We want to find which of 15 crystals of space group Cmmm has a Debye temperature of 831 K, within 20 K. We calculate the Debye temperature for one candidate at a time with PBE in the unnamed plane-wave code.

The following table shows the volume per atom of the candidates, which earlier calculations provide.

```
candidate   volume per atom (Å³)
Li7Sn2                     17.75
WMoSi2Ge2                  14.52
Ba3Zr2SnO9                 14.91
Ti2Sn3O10                  11.81
TiGeO4                     10.24
NbRuO4                     11.46
TaRuO4                     11.51
YAl3N4                     10.15
W2TeO9                     15.13
NbW                        16.95
Pt4SiGe                    16.44
HfGeO4                     11.33
NbGeO4                     10.89
TaIrO4                     11.53
ZrGeO4                     11.46
```

Earlier results show a trend for crystals of space group Cmmm. When their volume per atom is larger, their Debye temperature is mostly lower, so I let this guide the choice.

We begin the search with TaIrO4. Its Debye temperature comes out as 389 K. Since the last value is too low, the next candidate is TiGeO4, with a smaller volume per atom of 10.24 Å³. We obtain 738 K. With the result below the target, we turn to a smaller volume per atom. The candidate YAl3N4 has a volume per atom of 10.15 Å³ and gives 827 K. This ends the search: YAl3N4 gives 827 K, close enough to the target, after three runs.